The task is to find which of 14 crystals that contain silicon has a minimum direct gap of 2.450 eV, within 0.200 eV. Single-candidate runs with PBEsol in SIESTA are used. Lattice parameters and atomic positions come from an earlier relaxation with r2SCAN.

For all candidates the mean atomic mass is available in advance, as listed below.

```
candidate   structure  mean atomic mass (u)
SiGe         wurtzite                 50.36
TiSiO4             P2                 23.32
LaScSi2O7          C2                 32.00
Ti2SiGeO8        Immm                 27.04
Li2SiF6          P321                 17.33
Y3Si6N11         P4bm                 29.47
ZrSi3Ge2N8         Pm                 30.91
HfSi3C4          P3m1                 38.85
LuScSi2O7        C2/c                 35.28
Si3Ge2SnN8         Pm                 32.88
SiGe2SnO8        Pmmm                 35.00
SiO2             Cmcm                 20.03
YNbSi2O8        I-4m2                 30.50
Hf2SiSnO8        Pmmm                 52.65
```

Trend for crystals that contain silicon from earlier results: higher mean atomic mass, mostly smaller minimum direct gap. The search follows this trend. The search begins with SiGe2SnO8, for which the calculated minimum direct gap is 1.402 eV. This is too low, so a crystal with a lower mean atomic mass is next: YNbSi2O8, with a mean atomic mass of 30.50 u. It gives 2.679 eV. A straight line through the previous two results gives a mean atomic mass of about 31.31 u for the target. Next is ZrSi3Ge2N8 (30.91 u), the nearest remaining, with 2.392 eV. With a deviation from 2.450 eV inside the tolerance, this crystal is the one sought.